## Finding the strain along [001] under uniaxial stress at which Pb2P2S7 (C2) reaches a target effective hole mass

The question: at which strain along [001] under uniaxial stress does the effective hole mass of Pb2P2S7 (C2) reach 1.22 mₑ, within 0.02 mₑ? We answer it with PBEsol calculations in VASP. The available settings are -1, -0.5, 0, +0.5 and +1 %. No other values can be run.

Starting at 0 % gives 1.12 mₑ. The value is too low. We do not yet know the direction, so we try +0.5 %. This gives 1.18 mₑ.

The linear estimate from the last two runs is about +0.83 %. We take +1 %, the closest available setting. The result is 1.27 mₑ. No setting meets the target. +0.5 % and +1 % are neighbours, and 1.22 mₑ lies between their results. Neither result is within the tolerance. The closest is +0.5 %, with 1.18 mₑ. A straight line between the two results reaches 1.22 mₑ at about +0.72 %.